We want the biaxial strain in the (11-20) plane at which Si2Ge3Sn (P3m1) has a density of 4.44 g/cm³, within 0.01 g/cm³. To find it, runs are made with PBE in GPAW 26.7.0. Calculations can be run only at the following settings: -2.4, -1.6, -0.8 and 0 %.

The first run, at −1.6 %, gives 4.54 g/cm³.

The current value is too high. It is known that stretching a crystal usually lowers its density, so the appropriate next step is 0 %, for which the value is 4.44 g/cm³. The value lies inside the tolerance, so the search finishes with two runs.